At which thickness of a film with (100) faces does the surface energy of PdPtAs4 (P-1) reach 1.307 J/m², within 0.020 J/m²? Calculations with PBEsol in VASP answer this. The available settings are limited to 4.2, 8.4, 12.6 and 16.7 Å.

At 4.2 Å, the first result is 0.832 J/m². The starting setting lay at the limit of the range, and its value was below the target. All remaining candidates lay on one side of it. 8.4 Å was tried next and gave 1.304 J/m². The target of 1.307 J/m² is met within the tolerance, and the search is complete.